**Search over strain along [001] under uniaxial stress for a target band gap in Bi4Te3Se2S (Pm)**

Which strain along [001] under uniaxial stress gives Bi4Te3Se2S (Pm) a band gap of 0.436 eV, within 0.006 eV? Runs with PBEsol+D3(BJ) in PySCF are used to find it. Before these calculations, all structures had been relaxed with PBE+D3(BJ). Runs are available only at -3, -2, -1 and 0 %.

At 0 %, the first run gives 0.477 eV. The starting setting was the most extreme one available. Its value exceeded the target. Settings on the far side do not exist, so the search moved the other way. With -2 %, the value is 0.393 eV. The last two runs, joined by a straight line, point to about -1.0 %. The next run is at -1 %, the nearest setting. It gives 0.432 eV. This is within the tolerance of the target, so the search stops.